For MgZnCdO3 (P3m1), the biaxial strain in the (0001) plane was sought at which the mean nearest-neighbour distance equals 2.136 Å to within 0.001 Å, using VASP with PBEsol. Runs can be carried out at -3, -2, -1 and 0 % and at no other settings.

At 0 %, the first calculation yielded 2.166 Å.
Because stretching a crystal usually moves its atoms apart, a result that is too high indicates on which side the next setting lies. -2 % was therefore run, giving 2.146 Å.
From a straight line through the last two points, the target is expected at approximately -3.0 %, so the nearest available setting, -3 %, was used next, giving 2.137 Å.
The target of 2.136 Å is thereby met within the tolerance, and the search was stopped.